This section looks for an elastic constant C44 of 30.62 GPa, to within 1.00 GPa, among 11 crystals of space group R-3m. The elastic constant C44 of each candidate is computed separately with PET-MAD-S 1.6+D3(BJ) in UPET 0.3.1. Values of the volume per atom for all candidates were available from earlier calculations and are collected below.

```json
[
  {"candidate": "PdPt3S8", "volume per atom (Å³)": 18.93},
  {"candidate": "LiLaBr4", "volume per atom (Å³)": 27.65},
  {"candidate": "CdPtCl6", "volume per atom (Å³)": 29.90},
  {"candidate": "Bi4Te3Se3", "volume per atom (Å³)": 31.69},
  {"candidate": "KLaBr4", "volume per atom (Å³)": 34.58},
  {"candidate": "NaSbF4", "volume per atom (Å³)": 13.93},
  {"candidate": "NaAsF4", "volume per atom (Å³)": 12.45},
  {"candidate": "CsYF4", "volume per atom (Å³)": 18.16},
  {"candidate": "NaYF4", "volume per atom (Å³)": 13.61},
  {"candidate": "LiBiBr4", "volume per atom (Å³)": 27.75},
  {"candidate": "YSc2InN4", "volume per atom (Å³)": 12.29}
]
```

For crystals of space group R-3m, earlier results indicate that the elastic constant C44 is mostly lower where the volume per atom is larger. The choice of candidates follows this.

The first candidate is Bi4Te3Se3, with an elastic constant C44 of 19.72 GPa.

Below the target, the search moves to a smaller volume per atom and takes LiBiBr4 (27.75 Å³). This gives 14.65 GPa.

Contrary to the rule of thumb, LiBiBr4 lies further from the target. The volume per atom alone does not decide the result, and the search goes on. Being below the target, this calls for a smaller volume per atom. PdPt3S8, at 18.93 Å³, gives 13.42 GPa.

Against the rule of thumb, the value for PdPt3S8 departs from the target. The volume per atom is therefore only a partial guide, and the search continues. Being below the target, this calls for a smaller volume per atom. NaSbF4, at 13.93 Å³, gives 31.23 GPa.

With a result inside the tolerance, this is the crystal sought, found after four runs.